The mean nearest-neighbour distance of AlGaSbP (P3m1) as a function of biaxial strain in the (0001) plane: search for the target value

At which biaxial strain in the (0001) plane does the mean nearest-neighbour distance of AlGaSbP (P3m1) come to 2.4727 Å, within 0.0010 Å? This is answered by PBEsol calculations carried out in Quantum ESPRESSO. Runs are restricted to 0, +1, +2 and +3 %, and no other settings can be used.

The first run, at +1 %, gives 2.4552 Å. It is known that stretching a crystal usually moves its atoms apart. With the current value too low, +3 % was therefore chosen next, and 2.4732 Å was obtained. The target of 2.4727 Å is thus met within the tolerance, and the search is concluded after two runs. Interpolating between the runs, a value of exactly 2.4727 Å is expected at about +2.94 %.